The question is which of 16 crystals of space group I-4 has a minimum optical phonon frequency of 85.3 cm⁻¹ within 7.0 cm⁻¹. To answer it, we calculate the minimum optical phonon frequency with PET-MAD-S 1.6 in UPET 0.3.1, taking the candidates one by one. Earlier calculations provide the bulk modulus for each of the candidates, and we collect these values in the table that follows.

```
candidate   bulk modulus (GPa)
AlGa4N5                  193.2
Al2CuAgS4                 73.6
Sr2WMoO8                  74.6
Cu2HgSnSe4                57.1
LiAl2AgTe4                36.5
LiAl2AgS4                 54.5
BeAg2GeS4                 64.0
AlGaAg2S4                 62.6
Si4GeC5                  199.9
Ag2HgGeS4                 54.5
BaCaW2O8                  74.4
MgAg2GeTe4                42.1
LiAl2AgSe4                45.6
BeCuSn2As4                64.8
Li2AlGaTe4                28.5
ZnAg2SiS4                 62.7
```

Earlier results for crystals of space group I-4 show that those with a higher bulk modulus mostly have a higher minimum optical phonon frequency, and this guides our choice among the candidates. For the first candidate, AlGaAg2S4, the minimum optical phonon frequency comes to 42.5 cm⁻¹. To raise the result, a candidate with a higher bulk modulus is selected: Sr2WMoO8 (74.6 GPa), giving 84.5 cm⁻¹. Since this is within the tolerance of the target, this crystal is the one we were looking for.